For Si5SnC6 (P3m1), the minimum direct gap should come to 2.30 eV, within 0.03 eV. Calculations with PBE+D3 in GPAW 26.7.0 determine the biaxial strain in the (0001) plane needed. Each crystal structure had been relaxed with PBE beforehand. Calculations are available only at the following settings: -2.4, -1.2, 0, +1.2 and +2.4 %.

Starting at 0 %, the run gives 2.54 eV.

Since the result is too high and one run cannot tell the direction, a second run follows at +2.4 %. It gives 2.61 eV.

Since the last step led away from the target, we turn to -2.4 % and obtain 2.02 eV.

The results at -2.4 % and 0 % enclose the target. A run at -1.2 % gives 2.31 eV.

Here the result meets the tolerance, and the search ends.

The runs, interpolated, give about -1.24 % as the setting for exactly 2.30 eV.